Which biaxial strain in the (100) plane gives TaNbAl2O8 (Cm) a mean nearest-neighbour distance of 1.859 Å, within 0.001 Å? This is found by calculation, with SevenNet-0+D3(BJ) in SevenNet. Runs are possible only at -3, -2, -1 and 0 %.

At -1 %, the first calculation gives 1.866 Å.
The value so far is too high. Since stretching a crystal usually moves its atoms apart, the next setting is -2 %, on the side this points to. It gives 1.859 Å.
This lies close enough to the target of 1.859 Å, and the search stops after two runs.